Finding the thickness of a film with (11-20) faces at which InCuO2 (R-3m) reaches a target minimum direct gap

Calculations with PBEsol in GPAW are used to find the thickness of a film with (11-20) faces at which the minimum direct gap of InCuO2 (R-3m) equals 0.397 eV within 0.006 eV. Only the settings 5, 6.6, 8.3 and 9.9 Å are available for calculation, and no values in between can be run.

First, 9.9 Å: the run gives 0.287 eV. Since the first run already used an end setting and fell short, the remaining candidates all lie on one side of it. Of these, 8.3 Å was tried next and gave 0.288 eV.

The last step went the right way but not far enough, so 6.6 Å comes next. It gives 0.374 eV. The result moved the right way, though not far enough. At 5 Å, the next run gives 0.399 eV. That result is within the tolerance, and the search stops after four runs.

Taken together, the runs form the sequence shown in the table below, from first to last.

```
thickness (Å)  minimum direct gap (eV)
9.9                              0.287
8.3                              0.288
6.6                              0.374
5                                0.399
```